The lattice parameter a of PbS (rock salt) is to reach 6.0169 Å, within 0.0080 Å, by choice of the share of Pb replaced by Sn. Runs use MACE-MPA-0 in MACE 0.3.16. No settings other than 0, 25, 50, 75 and 100 % are available for runs.

The first run, at 50 %, gives 5.9372 Å.

This is too low, and one run does not show which way to go. A second run at 75 % gives 5.8971 Å.

A linear estimate through the last two results gives about 0 %. Nearest available is 0 %: 6.0190 Å.

That is close enough to the target, so the search stops here.